Strain along [110] under uniaxial stress required for a target volume per atom in Ag (fcc)

Calculations with PBE in VASP 6.6.1 were used to find the strain along [110] under uniaxial stress at which the volume per atom of Ag (fcc) came to 17.900 Å³, to within 0.009 Å³. Runs were available for 0, +1.2, +2.4 and +3.6 %, and only for these.

The search began at +3.6 %, which gave 18.012 Å³. +2.4 % was run next and gave 17.955 Å³. It lay on the side indicated by physics, since stretching a crystal usually gives it more volume and the value so far had been too high. A straight line through the last two runs reached the target at about +1.2 %. The nearest available setting was +1.2 %, which gave 17.895 Å³. The search ended here, since the result was within the tolerance.

All runs are collected in the table below, in the sequence in which they were performed.

```
strain (%),volume per atom (Å³)
3.6,18.012
2.4,17.955
1.2,17.895
```